This section records a search for the pressure at which the density of Ir (fcc) equals 22.85 g/cm³ to within 0.01 g/cm³. All runs used revTPSS in VASP 6.6.1. I can only run the calculation at the following settings: 0, 1.5, 3 and 4.5 GPa.

The first run, at 0 GPa, gives 22.68 g/cm³.
The current value is too low. From physics, pressure raises the density. The next setting is therefore 3 GPa, and there the value is 22.85 g/cm³.
The result meets the target of 22.85 g/cm³ within the tolerance, so the search ends after two runs.